Search among films that contain indium for a target ionisation energy

Among 11 films that contain indium, an ionisation energy of 5.04 eV, within 0.04 eV, is sought. Each candidate is calculated in turn with revPBE+D3(BJ) in CP2K. Geometries come from a prior relaxation with PBE.

Values of the band gap, taken from earlier calculations, are listed for all candidates.

| candidate | crystal structure | film | band gap (eV) |
|---|---|---|---|
| InBP2(11-20) | R3m | 7.4 Å | 0.641 |
| InAlN2(11-20) | P3m1 | 8.3 Å | 1.015 |
| GaInCu2O4(11-20) | P-3m1 | 8.0 Å | 0.182 |
| AlGaInP3(010) | Cm | 8.0 Å | 1.527 |
| GaInO3(100) | C2/m | 19.4 Å | 1.602 |
| In5AsP4(100) | I-4m2 | 8.5 Å | 1.131 |
| GaIn4Sb3As2(11-20) | R3m | 4.5 Å | 1.282 |
| InN(11-20) | wurtzite | 3.6 Å | 1.158 |
| InAs(110) | zinc blende | 8.7 Å | 0.855 |
| Al2GaIn2P5(11-20) | R3m | 4.0 Å | 2.162 |
| GaInAsN(11-20) | P3m1 | 3.7 Å | 1.368 |

Earlier results for films that contain indium show that a larger band gap mostly goes with a higher ionisation energy. This guides the choice of candidates.

1. Starting with InBP2(11-20) gives an ionisation energy of 4.92 eV.
2. The result lies below the target, so InAs(110) is tried next, as its band gap is larger (0.855 eV). It gives 4.86 eV.
3. Contrary to the rule of thumb, the result for InAs(110) moved away from the target, which shows that band gap is not all that counts. To bring the value up, we take In5AsP4(100), which has a larger band gap (1.131 eV). This gives 5.07 eV.

The result is within the tolerance. This crystal is the one sought, found after three runs.